Among 10 crystals that contain aluminium, we want one whose band gap comes to 2.3 eV, within 0.1 eV. Calculations run one candidate at a time with PBE in VASP. For each candidate, the mean nearest-neighbour distance from earlier calculations is as follows.

| candidate | structure | mean nearest-neighbour distance (Å) |
|---|---|---|
| Al3Ga2InN6 | P1 | 1.930 |
| BaTiAl2O6 | Imm2 | 1.955 |
| Al5Co3Ni2 | P-6m2 | 2.532 |
| Mg2Al2O5 | P-1 | 1.812 |
| AlAgSb4O12 | P2/m | 2.017 |
| LaY3Al4O12 | Im-3m | 2.021 |
| Al3Ag | P4/mmm | 2.861 |
| Al5Sb2As2P | C2 | 2.485 |
| Al3SbPN | P3m1 | 2.194 |
| Nb2Al5Ga | C222 | 2.712 |

Earlier results for crystals that contain aluminium show that those with a larger mean nearest-neighbour distance mostly have a smaller band gap, which helps choose where to look next.

To start, we calculate AlAgSb4O12 and get 0.0 eV. That is too low, so a crystal with a smaller mean nearest-neighbour distance is next: Al3Ga2InN6, whose mean nearest-neighbour distance is 1.930 Å. It gives 2.2 eV. That matches the target of 2.3 eV, and the search ends after two runs.